## Biaxial strain in the (001) plane as a means to set the density of La3Tl (Cu3Au type)

The aim here is to find the biaxial strain in the (001) plane that gives La3Tl (Cu3Au type) a density of 8.372 g/cm³, within 0.005 g/cm³. All runs use PBEsol, in VASP. Values can be obtained at 0, +0.5, +1 and +1.5 %, but not in between.

The first run, at 0 %, gives 8.405 g/cm³.

The result so far is too high. Since stretching a crystal usually lowers its density, the next setting is +0.5 %. It gives 8.371 g/cm³.

That is within the tolerance, so no further run is needed.

By interpolation between the runs, 8.372 g/cm³ itself would lie at about +0.485 %.